### What pressure brings Li2TaNbO6 (R3) to the wanted lattice parameter a

The task is to find the pressure at which Li2TaNbO6 (R3) has a lattice parameter a of 5.121 Å, to within 0.004 Å. The lattice parameter a is calculated with MACE-MPA-0+D3(BJ) in MACE. Keep in mind that the crystal can be computed at 0, 1.5, 3, 4.5 and 6 GPa only.

A first run is made at 0 GPa, and it gives 5.144 Å. It is known that pressure usually shortens the lattice parameters. Since the value so far is too high, this points the search toward 3 GPa, and that setting gives 5.103 Å. A linear estimate based on the last two runs gives about 1.7 GPa. Running at the nearest setting, 1.5 GPa, yields 5.122 Å. Since this value lies within the tolerance, no further run is needed.